## Matching a required band gap within a set of crystals of space group Imm2 that contain phosphorus

Among 10 crystals of space group Imm2 that contain phosphorus, one with a band gap of 1.23 eV (within 0.05 eV) is sought. Candidates are calculated one after the other with LDA in GPAW. All structures were relaxed with PBEsol before these calculations were carried out.

The mean atomic mass is already known for every candidate and is listed below.

| candidate | mean atomic mass (u) |
|---|---|
| ZrHfGa2P4F2 | 57.1 |
| GaIn2As2P | 80.0 |
| Al2GaAs2P | 50.8 |
| TaNbAsP | 94.9 |
| Al5As2P3 | 37.8 |
| Al2InAsP2 | 50.9 |
| Ga3SbP2 | 65.5 |
| In3AsPN | 77.4 |
| Al2GaP2N | 33.3 |
| Ta2AsP | 116.9 |

Earlier results for crystals of space group Imm2 that contain phosphorus indicate that those with a higher mean atomic mass mostly have a smaller band gap, and the choice was guided by this.

A first calculation for Ga3SbP2 yields 0.58 eV.

This is too low, so a crystal with a lower mean atomic mass is taken next: Al5As2P3, with a mean atomic mass of 37.8 u. It gives 1.25 eV.

The search therefore stops here, since this is the crystal that was sought.